This search asks which of 10 films with (10-10) faces has a surface energy of 1.93 J/m² to within 0.10 J/m². Candidates are calculated one by one with PET-MAD-S 1.6, using UPET 0.3.1. The table below lists the mean nearest-neighbour distance of each candidate, taken from earlier calculations.

| candidate | crystal structure | film | mean nearest-neighbour distance (Å) |
|---|---|---|---|
| TaNbC2(10-10) | R-3m | 3.7 Å | 2.101 |
| Ta2WN3(10-10) | P-62m | 4.5 Å | 1.975 |
| PtIr(10-10) | R-3m | 6.3 Å | 2.641 |
| RbZnBr3(10-10) | P6_3/mmc | 12.7 Å | 2.793 |
| CsCdBr3(10-10) | P6_3/mmc | 13.2 Å | 2.967 |
| Ba4CdHgSn2(10-10) | R-3m | 3.5 Å | 3.364 |
| TiNbC2(10-10) | R-3m | 5.4 Å | 2.014 |
| ZrTi2N3(10-10) | P-3m1 | 8.0 Å | 2.033 |
| In3Pd2(10-10) | P-3m1 | 8.0 Å | 2.686 |
| NbMoAs2(10-10) | P-3m1 | 11.5 Å | 2.523 |

In earlier results for films with (10-10) faces, a larger mean nearest-neighbour distance usually came with a lower surface energy. The search makes use of this. For Ta2WN3(10-10), the first candidate, the surface energy is 3.07 J/m². Too high, so we pick a larger mean nearest-neighbour distance. For PtIr(10-10), with 2.641 Å, we get 2.20 J/m². A linear estimate from the last two results places the target near a mean nearest-neighbour distance of 2.848 Å. The closest remaining candidate is RbZnBr3(10-10), with 2.793 Å. It gives 0.12 J/m². A straight line through the last two results puts the target at a mean nearest-neighbour distance of about 2.661 Å. Of the crystals left, In3Pd2(10-10) comes nearest, at 2.686 Å, and gives 1.23 J/m². We did not find the crystal we were looking for. The results and the guiding rule narrow the mean nearest-neighbour distance down to the range from 2.641 Å to 2.686 Å, yet no untried candidate on our list sits inside it. Of everything computed, PtIr(10-10)'s value of 2.20 J/m² came closest.